The target is a uniaxial stress of 0.7 GPa ± 0.1 GPa for Li (hcp). The strain along [0001] under uniaxial stress is varied and each setting is evaluated with MEAM in LAMMPS 22 Jul 2025. Calculations are available only at the following settings: -3, -1.5, +1.5 and +3 %.

The first run, at +1.5 %, gives 0.4 GPa. The result so far is too low. Given that more stretching needs more tensile stress, +3 % is chosen next and yields 0.7 GPa. With this result inside the tolerance, the search concludes after two runs.